### Selection by minimum direct gap from films that contain scandium

Among 9 films that contain scandium, which one has a minimum direct gap of 1.5 eV to within 0.1 eV? I find out by calculating candidates one by one with PBEsol, in Quantum ESPRESSO 7.5.

I list the mean nearest-neighbour distance of each candidate as found in earlier calculations.

```
candidate          crystal structure                    film  mean nearest-neighbour distance (Å)
YScIn2N4(010)                   C2/m                   6.7 Å                                2.152
Sc2InN3(100)                    C2/m                   6.8 Å                                2.226
Sc4AlN5(110)                    I4/m                   9.8 Å                                2.086
Sc2Al3GaN6(10-10)                  –  9 Å, Sc at the surface                                1.921
ScAlN2(11-20)                   P3m1                   8.3 Å                                1.901
Sc4GaN5(110)                    C2/m                   5.9 Å                                1.995
ScGaN2(100)                   Pmn2_1                   6.7 Å                                1.922
Y2ScInN4(110)                   P4mm                   4.7 Å                                2.218
ScPO4(110)                  I4_1/amd                   7.0 Å                                1.646
```

For films that contain scandium, earlier results show that a smaller minimum direct gap mostly comes with a larger mean nearest-neighbour distance. This guides my choice among the candidates.

1. I start with ScPO4(110) and obtain 4.2 eV.
2. To bring the value down I take Sc4AlN5(110), whose mean nearest-neighbour distance of 2.086 Å is larger. It yields 0.9 eV.
3. From the last two results, a straight line points to a mean nearest-neighbour distance of about 2.006 Å. I take Sc4GaN5(110), whose mean nearest-neighbour distance of 1.995 Å is the closest remaining, and get 1.1 eV.
4. That is too low, so I turn to a crystal with a smaller mean nearest-neighbour distance: ScGaN2(100), whose mean nearest-neighbour distance is 1.922 Å. It gives 2.4 eV.

The search ends without a match. From the results so far and the rule that guided the search, the wanted crystal should have a mean nearest-neighbour distance between 1.922 Å and 1.995 Å, but none of the untried candidates falls in that range. The closest result was that of Sc4GaN5(110), at 1.1 eV.